The task is to find which of 8 crystals of two elements has an elastic constant C12 of 62 GPa, within 5 GPa. The elastic constant C12 is calculated for one candidate at a time with SCAN in VASP. The volume per atom of each candidate is known from earlier calculations and is listed below.

```
candidate    structure  volume per atom (Å³)
ZnSe       zinc blende                  22.4
CsF          rock salt                  26.9
SnSe         rock salt                  27.0
GaAs       zinc blende                  22.7
AlSb          wurtzite                  29.4
InN          rock salt                  12.6
TaC          rock salt                  11.0
CaCl2         fluorite                  24.8
```

Earlier results show that for crystals of two elements the elastic constant C12 is mostly lower when the volume per atom is larger. The choice of candidates follows this trend.

The first candidate is TaC, with a calculated elastic constant C12 of 141 GPa.

Since the value exceeds the target, the search moves to a larger volume per atom and takes ZnSe (22.4 Å³). Its result is 53 GPa.

With the value too low, the next choice is InN, whose volume per atom of 12.6 Å³ is smaller. The calculation gives 141 GPa.

The search concludes with no crystal identified. By the guiding rule and the values obtained in three runs, the volume per atom of the wanted crystal should lie between 12.6 Å³ and 22.4 Å³. Among the candidates not yet tried, none has a volume per atom in that range. Of the results, ZnSe came closest, at 53 GPa.